At what biaxial strain in the (0001) plane does the mean nearest-neighbour distance of Ba2LaSbO6 (R-3) come to 2.1748 Å, within 0.0006 Å? Calculations with rSCAN in VASP answer this. The available settings are limited to -1.5, -1, -0.5 and 0 %.

The first calculation is done at -0.5 %. It comes out at 2.1830 Å. Our current value is too high, and stretching a crystal usually moves its atoms apart. The search therefore moves to -1.5 %, which gives 2.1751 Å. That meets the target: at -1.5 % the value is 2.1751 Å, close enough to 2.1748 Å, after two runs in total.